Searching crystals that contain germanium for a target volume per atom

The question is which of 13 crystals that contain germanium comes within 0.700 Å³ of a volume per atom of 14.948 Å³. Calculations with rVV10 in the unnamed code check one candidate at a time.

For every candidate, the mean atomic mass is known in advance:

```
candidate            mean atomic mass (u)
Ge2Sb2O5 (P-3m1)                    52.09
Ge2BiSbTe5 (P3m1)                  123.78
InGeBiTe4 (R3m)                    129.55
Cr2SiGeTe6 (R3)                     97.03
Sc2GeTe2Se2 (R-3m)                  82.24
GePbC2 (P-6m2)                      75.96
Ge3As2P (C2/m)                      66.45
GePbSe3 (P3m1)                     103.35
In2Ge2O5 (P-3m1)                    50.54
GeBi3SbS7 (P3m1)                    87.15
Sc2Ge2Se3S2 (P-3m1)                 59.58
GeSnF4 (P2_1)                       44.56
HfTi2GeS8 (Pmm2)                    50.28
```

For crystals that contain germanium, earlier results link a higher mean atomic mass to a larger volume per atom in most cases. The search uses this to pick candidates.

The candidate GePbSe3 goes first and gives 26.167 Å³.

The value is too high. Next comes Ge2Sb2O5, with a lower mean atomic mass of 52.09 u, and it gives 15.228 Å³.

The result matches the target of 14.948 Å³ within the tolerance. This is the crystal the search looks for.